# Finding the biaxial strain in the (10-10) plane that gives Zn2BeS3 (P3m1) its wanted c-axis lattice thermal conductivity at 300 K

Calculations with PBEsol in VASP tell us at which biaxial strain in the (10-10) plane the c-axis lattice thermal conductivity at 300 K of Zn2BeS3 (P3m1) equals 19.01 W/(m K) within 0.40 W/(m K). The available runs use 0, +1, +2 and +3 %, and nothing lies in between.

We start at 0 % and obtain 20.84 W/(m K). The search starts at the end of the available range, but the value there is too high. As a result, every remaining candidate lies on one side, and +1 % comes next. It yields 18.94 W/(m K). The result falls within the tolerance, which completes the search. Exactly 19.01 W/(m K) would correspond to about +0.96 %, interpolating between the runs.